The aim is to find which of 14 crystals of space group P3m1 has an isotopically pure lattice thermal conductivity at 300 K of 35.3 W/(m K), within 1.0 W/(m K). The isotopically pure lattice thermal conductivity at 300 K is calculated with PET-OMAD-S in UPET 0.3.1, one candidate at a time.

The table below lists the transverse speed of sound of each candidate, taken from earlier calculations.

```
candidate   transverse speed of sound (km/s)
Cd2HgTe3                               1.358
Cd2HgSe3                               1.479
Zn3HgSe2S2                             2.064
MgCd2S3                                2.042
InAlN2                                 3.598
MgCd2Te3                               1.515
MgCd2Se3                               1.659
MgZn2Te3                               1.892
ZnCdTe2                                1.728
ZnCdSe2                                1.886
Al2GaAs3                               2.943
HgZnTe2                                1.507
Ga6Sb2AsP3                             2.646
ScGaInN3                               3.706
```

For crystals of space group P3m1, earlier results show a general trend: where the transverse speed of sound is higher, the isotopically pure lattice thermal conductivity at 300 K is mostly higher. This trend guides the choice.

For the first candidate, MgCd2Te3, the calculated isotopically pure lattice thermal conductivity at 300 K is 5.0 W/(m K). The result lies below the target, so the search turns to Ga6Sb2AsP3, whose transverse speed of sound of 2.646 km/s is higher. Its calculated value is 14.1 W/(m K). The value falls short of the target. The next choice is InAlN2, which has a higher transverse speed of sound of 3.598 km/s, and the calculation gives 79.3 W/(m K). Drawing a straight line through the two most recent results points to a transverse speed of sound near 2.956 km/s. Among the crystals left, Al2GaAs3, at 2.943 km/s, is nearest, and its result is 34.7 W/(m K). That result is within the tolerance, so this is the crystal that was sought.